# The volume per atom of SnSiO4 (Pmmm) as a function of pressure

We want to find the pressure at which the volume per atom of SnSiO4 (Pmmm) comes to 9.389 Å³, to within 0.040 Å³, and use PET-OMAD-S calculations in UPET for this purpose. The calculations can only be run at the following settings: 0, 5, 10 and 20 GPa.

The first run, at 0 GPa, gives 10.125 Å³. Our current result is too high. We know from physics that pressure lowers the volume per atom. This points to 5 GPa as the next setting, and the calculation gives 9.910 Å³. The linear estimate from the last two runs is about 17.1 GPa. The nearest available setting is 20 GPa, and there the value is 9.399 Å³. This result is close enough to the target of 9.389 Å³, and the search stops after three runs.